Which pressure brings the lattice parameter b of YSc2Al2GaN6 (C2) to 9.49 Å within 0.01 Å? Runs with PBE in Quantum ESPRESSO answer this. Calculations exist for 0, 2, 4 and 6 GPa and for no other settings.

At 0 GPa, the first run gives 9.56 Å.

The current value is too high, and pressure usually shortens the lattice parameters. We therefore try 2 GPa and get 9.49 Å. That matches 9.49 Å within the tolerance, and the search is done.